For LaAl2 (cubic Laves), we search for the pressure that gives a density of 4.88 g/cm³ within 0.02 g/cm³. The runs use r2SCAN in VASP 6.6.1. Calculations are available only at 0, 1.5, 3, 4.5 and 6 GPa.

At 0 GPa, the result is 4.77 g/cm³. Because pressure raises the density, a result that is too low points to 1.5 GPa. That setting gives 4.87 g/cm³. At 1.5 GPa, the result is 4.87 g/cm³. This is within the tolerance. The search needed two runs.